Controlling the lattice parameter a of Sr4ZrTi3O12 (Pmmm) by pressure

At what pressure does the lattice parameter a of Sr4ZrTi3O12 (Pmmm) reach 3.981 Å within 0.003 Å? Runs with PET-MAD-S 1.6 in UPET settle this. Calculations are available only at 0, 2, 4 and 6 GPa, so the answer must be chosen from these settings.

The search begins at 0 GPa with a value of 3.987 Å. The value so far is too high. Since pressure usually shortens the lattice parameters, the next run uses 4 GPa, which gives 3.958 Å. With the target bracketed by the runs at 0 GPa and 4 GPa, the next run at 2 GPa yields 3.972 Å. With 3.981 Å lying between the results for the adjacent settings 0 GPa and 2 GPa, and neither result within the tolerance, no setting qualifies. The result for 0 GPa, 3.987 Å, is the closest. Linear interpolation suggests about 0.8 GPa as the setting that would reach the target.

The table below lists all runs described above, in the order in which they were performed.

\begin{tabular}{lr}
\hline
pressure (GPa) & a (Å) \\
\hline
0 & 3.987 \\
4 & 3.958 \\
2 & 3.972 \\
\hline
\end{tabular}